### The formation energy of NdMn6Ge6 (P6/mmm) as a function of share of Ge replaced by Si, and where it meets the target

We want to find the share of Ge replaced by Si at which NdMn6Ge6 (P6/mmm) has a formation energy of -0.324 eV/atom, within 0.005 eV/atom. The runs are done with PBE, using VASP. We should keep in mind that runs can only be made at the following settings: 0, 16.7, 50 and 83.3 %.

We begin at 83.3 % and obtain -0.384 eV/atom. The first run used a setting at one end of the available range, and its value came out too low. Only settings on one side remain, so the next run uses 50 %. It gives -0.321 eV/atom. With this the target of -0.324 eV/atom is reached within the tolerance, and the search ends after two runs. For exactly -0.324 eV/atom, interpolation between the runs gives a setting of about 51.6 %.